**Adjusting pressure to reach a set lattice parameter a for Mg2CdCu3Sb4 (P-42m)**

Aim: find the pressure at which Mg2CdCu3Sb4 (P-42m) has a lattice parameter a of 5.902 Å, within 0.010 Å. Calculations with PBEsol in VASP. Available settings for the runs: 0, 2, 4, 6 and 8 GPa. No other values can be run.

Initial setting 0 GPa. Result: 6.012 Å. Current value: too high. Since pressure usually shortens the lattice parameters, the next setting is 4 GPa. Result: 5.864 Å. The results at 0 GPa and 4 GPa enclose the target. At 2 GPa, in between, the value is 5.930 Å. Between 2 GPa and 4 GPa there is no further setting, and the target 5.902 Å lies between their results without either being within tolerance. Nearest result: 5.930 Å, from 2 GPa. Estimated crossing by straight line: about 2.8 GPa.

The table gives every run in order of execution.

| pressure (GPa) | a (Å) |
|---|---|
| 0 | 6.012 |
| 4 | 5.864 |
| 2 | 5.930 |